**Finding a crystal among crystals that contain phosphorus that has the wanted formation energy**

Question: which of 11 crystals that contain phosphorus reaches a formation energy of -0.524 eV/atom, to within 0.020 eV/atom? Candidates are run one after another with PBEsol in ABINIT 10.8.3.

The table below gives the known mean atomic mass of each candidate.

| candidate | mean atomic mass (u) |
|---|---|
| Ga3InP4 (Cm) | 55.99 |
| InBSbP (R3m) | 69.59 |
| Al2Ga2As3P (Amm2) | 56.14 |
| Al3GaIn2As3P3 (Cm) | 58.17 |
| Al4P3N (P-43m) | 26.86 |
| KSnP (P6_3mc) | 62.93 |
| AlIn5As2P4 (P3m1) | 72.90 |
| Al3GaP4 (Cc) | 34.32 |
| Ca3PH3 (Pm-3m) | 22.03 |
| Al2AsP (R3m) | 39.96 |
| GaBAsP (Pmm2) | 46.61 |

In earlier results for crystals that contain phosphorus, the ones with a higher mean atomic mass have mostly had a higher formation energy too. We use this to pick the next candidate.

First up is InBSbP. Its formation energy comes out at 0.124 eV/atom. That is too high, so next comes a crystal with a lower mean atomic mass: Ca3PH3, at 22.03 u. It gives -0.576 eV/atom. Going by a linear estimate through the last two results, the target needs a mean atomic mass of about 25.56 u. Next is Al4P3N, closest at 26.86 u, which gives -0.638 eV/atom. The rule of thumb fails for Al4P3N, whose result is further from the target. So the mean atomic mass alone isn't enough, and the search continues. Since that is too low, we pick Al3GaP4, whose mean atomic mass is higher at 34.32 u. Its result is -0.536 eV/atom. That matches the target of -0.524 eV/atom, so the search ends here.